**Crystals that contain tin screened for maximum zone-centre phonon frequency without LO shift**

The question is which of 11 crystals that contain tin has a maximum zone-centre phonon frequency without LO shift of 137.26 cm⁻¹, within 30.00 cm⁻¹. I calculated the maximum zone-centre phonon frequency without LO shift for one candidate at a time, with LDA in GPAW 26.7.0.

From earlier calculations we have the mean nearest-neighbour distance for each candidate:

\begin{tabular}{lrr}
\hline
candidate & structure & mean nearest-neighbour distance (Å) \\
\hline
SnPbSeS & P4/mmm & 2.93 \\
Sn3SeS2 & P-3m1 & 2.86 \\
CsSnF3 & cubic perovskite & 2.50 \\
NiCuSn & I4/mmm & 2.49 \\
SnSiO4 & I4\_1md & 1.80 \\
Si6GeSn & R3m & 2.39 \\
Mg2SiSnN4 & I-4 & 1.87 \\
Mg2SnS3 & P-3m1 & 2.63 \\
MoSnS4 & P-6m2 & 2.48 \\
Si3SnO8 & Pmmm & 1.80 \\
MgZnSn & half-Heusler & 2.71 \\
\hline
\end{tabular}

The choice was guided by earlier results for crystals that contain tin. In those, a larger mean nearest-neighbour distance mostly came with a lower maximum zone-centre phonon frequency without LO shift.

The search began with NiCuSn. That gives 245.10 cm⁻¹.

The value is too high. Next came Mg2SnS3, with a larger mean nearest-neighbour distance of 2.63 Å. That gives 349.06 cm⁻¹.

Mg2SnS3 took the result further from the target. That shows the mean nearest-neighbour distance is only a rough guide. We are above the target. Next is Sn3SeS2, with a larger mean nearest-neighbour distance of 2.86 Å. Its result is 229.04 cm⁻¹.

Too high, so I picked SnPbSeS, whose mean nearest-neighbour distance is larger at 2.93 Å. Its result is 116.58 cm⁻¹.

That settles it, after four runs in total.